The aim is to find, among 8 crystals that contain germanium, one with a formation energy of -0.3569 eV/atom, within 0.0600 eV/atom. Candidates are calculated one after another with PBEsol in VASP. The table below gives the volume per atom of every candidate, taken from earlier calculations.

```
candidate   structure  volume per atom (Å³)
GePb3C2          Imm2                 22.26
Co3NiSiGe          Pm                 10.77
Hf2Si3Ge4C        R3m                 17.27
GeSn         wurtzite                 28.49
Ti4TaSiGe6         P2                 15.58
GeSnPb3C3          Pm                 20.84
NbW2Si5Ge          Cm                 13.96
Ni8SiGe3         Pmm2                 11.23
```

In crystals that contain germanium, as earlier results show, the formation energy mostly rises with the volume per atom: a larger volume per atom goes with a higher formation energy. This guides the search. The first candidate is GeSn. Its formation energy comes out as 0.0435 eV/atom. Since the value is too high, GePb3C2 is chosen next for its smaller volume per atom, 22.26 Å³. It gives 1.1536 eV/atom. Contrary to the rule of thumb, GePb3C2 takes the value away from the target. So the volume per atom does not settle everything. The search proceeds. Since the value is too high, Co3NiSiGe is chosen next for its smaller volume per atom, 10.77 Å³. It gives -0.3985 eV/atom. That settles it: this is the crystal that was looked for.